We wish to know the biaxial strain in the (001) plane at which the mean nearest-neighbour distance of Ni2Pd2Si3Ge (Pm) comes to 2.351 Å, give or take 0.001 Å. Calculations with AM05, carried out in SIESTA, will settle the question. The settings at which a run can be made are 0, +1, +2 and +3 %, and none besides.

The first run, at +3 %, gives 2.364 Å. Our value is too high at this stage. Since stretching a crystal usually moves its atoms apart, the next setting to try is +1 %, and it gives 2.355 Å. From a linear estimate, about +0.1 % should hit the target. The closest available setting is 0 %, and its result is 2.351 Å. This meets the target of 2.351 Å within the tolerance, and the search ends after three runs.